## Finding a target electron affinity among films with (001) faces that contain sulfur

The question here is which of 12 films with (001) faces that contain sulfur reaches an electron affinity of 3.787 eV, within 0.090 eV. Candidates are calculated one after the other with HSE06@PBE, using GPAW 26.7.0. All crystal structures in this set come from an earlier relaxation with r2SCAN. Previous calculations provide the band gap of each candidate. They are summarised in the table below.

```
candidate       crystal structure    film  band gap (eV)
Li2SO4(001)                P2_1/c   7.9 Å           7.45
Pb4TeSe2S(001)               C2/m  21.3 Å           1.03
CsGaS2(001)                  C2/c   8.3 Å           3.76
MgS(001)                rock salt   7.8 Å           3.84
AlGaS3(001)                  C2/m  20.3 Å           2.65
Na3SbS4(001)                I-43m  14.2 Å           3.14
BaMoS4(001)                I4_1/a  12.2 Å           2.23
Na4ZnCdS4(001)               I222  16.3 Å           3.12
PbS(001)                rock salt   8.9 Å           1.48
RuS2(001)                    Pnnm  19.8 Å           0.96
ZnS(001)                 P4_2/mnm   7.6 Å           3.76
SnS2(001)                   Fd-3m   5.3 Å           2.22
```

Among films with (001) faces that contain sulfur, earlier results suggest that the electron affinity mostly falls as the band gap rises. The search uses this to choose the next candidate.

The search begins with SnS2(001), which gives 4.407 eV. That is above the target. The next candidate therefore has a larger band gap: Na3SbS4(001), at 3.14 eV, which gives 3.786 eV. It matches the target of 3.787 eV, so the search ends here.